Among 12 platinum-doped crystals, which one has a change in volume per atom of 0.4 %, within 0.1 %? I find out with PBE calculations in Quantum ESPRESSO 7.5, one crystal at a time.

Earlier calculations give the distance to the site's neighbours for each candidate, as listed here.

```
candidate,crystal structure,defect,mean distance to neighbours (Å)
AlFeNiRu,F-43m,"Pt-doped, cell of 32 atoms",2.5732
NiRuSi4,Cmmm,"Pt-doped, +3% biaxial strain in the (110) plane, cell of 24 atoms",2.5253
NiCu,P4/mmm,"Pt-doped, cell of 32 atoms",2.5621
CoNi3Si4,R3,"Pt-doped, cell of 32 atoms",2.5236
LaRu2,cubic Laves,"Pt-doped, cell of 24 atoms",2.7830
Ti3Ir,Pm-3n,"Pt-doped, cell of 32 atoms",2.8217
Ni,fcc,"Pt-doped, cell of 27 atoms",2.5409
Co2Ni3Si10,Immm,"Pt-doped, cell of 30 atoms",2.4772
CuAu7,Fm-3m,"Pt-doped, cell of 32 atoms",2.9338
TaCo2,cubic Laves,"Pt-doped, cell of 24 atoms",2.4750
HfNi5,F-43m,"Pt-doped, cell of 24 atoms",2.4568
TiAl4Cu,I-4m2,"Pt-doped, cell of 24 atoms",2.7911
```

Earlier results for platinum-doped crystals show that those with a larger distance to the site's neighbours mostly have a smaller change in volume per atom. I use this to choose the next candidate.

For Pt-doped Co2Ni3Si10, the first candidate, I get a change in volume per atom of 2.5 %. I need a lower value, so I go to a crystal with a larger distance to the site's neighbours. For Pt-doped Ti3Ir, with 2.8217 Å, I get 0.2 %. By a straight line through the two latest results, the target should lie at a distance to the site's neighbours near 2.7917 Å. The remaining crystal closest to this is Pt-doped TiAl4Cu (2.7911 Å). Its result is 0.2 %. This is too low, so I take a crystal with a smaller distance to the site's neighbours next: Pt-doped LaRu2, whose distance to the site's neighbours is 2.7830 Å. It gives 0.4 %. This is the crystal I was after, which ends the search.